This brief records a search among 10 crystals of space group P-31m for a lattice parameter c of 5.1123 Å (tolerance 0.0500 Å). Each candidate is calculated in turn with the unnamed plane-wave code at the PBE level.

The mean atomic mass of each candidate is already known and is listed below.

| candidate | mean atomic mass (u) |
|---|---|
| Li2VF6 | 19.87 |
| TiW5N6 | 87.59 |
| Zr10CuAuSn6 | 104.72 |
| HfW5N6 | 98.48 |
| PbSb2O6 | 60.75 |
| Ag2SnF6 | 49.83 |
| HfTi5N6 | 41.82 |
| BaSb2O6 | 52.98 |
| Li2SnF6 | 27.40 |
| ZrW5N6 | 91.21 |

In earlier results for crystals of space group P-31m, the mean atomic mass and the lattice parameter c mostly rise together, so that a higher mean atomic mass tends to accompany a larger lattice parameter c. This informs the choice of candidate.

The search starts with ZrW5N6, and the result is 5.8216 Å. Since the value exceeds the target, the next candidate has a lower mean atomic mass. This is Ag2SnF6 (49.83 u), which yields 5.1394 Å. This crystal therefore meets the requirement, and the search concludes after two runs.